Tuning the mean nearest-neighbour distance of Cr2FeRuN (P4/mmm) by pressure

At which pressure does the mean nearest-neighbour distance of Cr2FeRuN (P4/mmm) come to 2.0146 Å, within 0.0020 Å? The question is addressed by calculations with SevenNet-l3i5, carried out in SevenNet. Because the runs were restricted to 0, 1.5, 3 and 4.5 GPa, intermediate settings are not considered here.

For the first run, at 0 GPa, the value obtained is 2.0513 Å. It is known that pressure usually brings the atoms closer together. With the current value too high, the search therefore continues at 3 GPa, where the result is 2.0276 Å. From a straight line through the latest two points, the target is expected at about 4.6 GPa. The next run therefore uses 4.5 GPa, the closest available setting, and yields 2.0143 Å. With this value inside the tolerance, no further runs are needed.

All calculations made in the course of the search appear in the following table, in chronological order.

| pressure (GPa) | mean nearest-neighbour distance (Å) |
|---|---|
| 0 | 2.0513 |
| 3 | 2.0276 |
| 4.5 | 2.0143 |